## Selecting from single layers by minimum direct gap

Among 14 single layers, one with a minimum direct gap of 1.68 eV (tolerance 0.08 eV) is sought. The minimum direct gap is calculated candidate by candidate using rVV10 in the unnamed plane-wave code.

For reference, the table below lists the mean nearest-neighbour distance of every candidate from previous calculations.

```
candidate   mean nearest-neighbour distance (Å)
Bi3SbTe5Se                                3.035
MgI2                                      2.953
MgMn2O8                                   1.652
GeSnSe2                                   2.658
GaS                                       2.373
W2Mo3Se7S3                                2.504
SnBiSbS4                                  2.814
InS                                       2.566
SbSe2                                     2.552
SnBiSbSe4                                 2.938
Bi4Se3S3                                  2.757
SnO                                       2.163
SnBiSbTe4                                 3.131
SnSe                                      2.756
```

Among single layers, a larger mean nearest-neighbour distance has mostly gone with a smaller minimum direct gap in earlier results. The search uses this to pick the next candidate.

Bi3SbTe5Se is tried first and gives 1.11 eV.

This is too low, so a crystal with a smaller mean nearest-neighbour distance is tried next: Bi4Se3S3, whose mean nearest-neighbour distance is 2.757 Å. It gives 1.12 eV.

The value is below the target. The next candidate has a smaller mean nearest-neighbour distance: W2Mo3Se7S3, at 2.504 Å, which gives 1.48 eV.

Drawing a straight line through the two latest results gives a mean nearest-neighbour distance of about 2.363 Å. GaS, with 2.373 Å, is the nearest of those remaining and gives 2.17 eV.

The search ended without a match. Going by the results so far and the rule that guided the search, the wanted crystal should have a mean nearest-neighbour distance between 2.373 Å and 2.504 Å, but none of the untried candidates falls within that range. The closest result was that of W2Mo3Se7S3, at 1.48 eV.